**Tuning the volume per atom of LiHf2SbO6 (I-42m) by pressure**

The aim was to find the pressure at which LiHf2SbO6 (I-42m) has a volume per atom of 12.46 Å³, to within 0.03 Å³, using SevenNet-0 calculations in SevenNet. The available runs are restricted to 0, 2, 4 and 8 GPa, and intermediate settings were not computed.

The first run, at 0 GPa, gives 13.07 Å³. The value so far is too high, and since pressure lowers the volume per atom, the next run moved to 4 GPa, which gave 12.75 Å³. By a linear estimate from the last two results the target lies near 7.6 GPa, so the next run was at 8 GPa, the closest available, giving 12.45 Å³. The result falls within the tolerance, so no further runs are needed. In total the search took three runs.